The question was which of these 12 crystals that contain rhodium has a density of 7.926 g/cm³, give or take 0.300 g/cm³. I ran the candidates one by one with PBE in the unnamed code. Here are the candidates with their known mean atomic masses:

<table>
<tr><th>candidate</th><th>mean atomic mass (u)</th></tr>
<tr><td>CaBeRh (P4/nmm)</td><td>50.67</td></tr>
<tr><td>CsRh3H4 (Pm-3m)</td><td>55.71</td></tr>
<tr><td>RhMo5 (P-3m1)</td><td>97.11</td></tr>
<tr><td>RhSb (CsCl type)</td><td>112.34</td></tr>
<tr><td>TaRh (P6_3/mmc)</td><td>141.93</td></tr>
<tr><td>YRh (CsCl type)</td><td>95.91</td></tr>
<tr><td>BeRhS3 (P6/mmm)</td><td>41.62</td></tr>
<tr><td>RhN (zinc blende)</td><td>58.46</td></tr>
<tr><td>RhPb3 (Cu3Au type)</td><td>181.13</td></tr>
<tr><td>Li2Rh (CdI2 type)</td><td>38.93</td></tr>
<tr><td>CsRh2 (cubic Laves)</td><td>112.91</td></tr>
<tr><td>TlRh2 (cubic Laves)</td><td>136.73</td></tr>
</table>

For crystals that contain rhodium, earlier results show a clear trend. A higher mean atomic mass usually means a higher density. So I picked candidates with that in mind.

CsRh3H4 came first, with a result of 6.368 g/cm³. The result was below the target. So I went to a higher mean atomic mass and chose YRh (95.91 u). That gave 7.857 g/cm³. That matches 7.926 g/cm³ within the tolerance. This is the one. It took two runs.